The question is which biaxial strain in the (001) plane gives AlGa2Sb3 (C2/m) a strain normal to the plane of 1.4 %, allowing a deviation of 0.1 %. I answer it with UPET, at the PET-OMat-S level. For this question I am restricted to runs at -2, -1, +1 and +2 %.

At -1 % the result is 0.7 %.

Because a crystal that is stretched in a plane usually gets thinner across it, a value that is too low tells me which side to search. I choose -2 % and obtain 1.4 %. This meets the target of 1.4 % within the tolerance, so no further run is needed.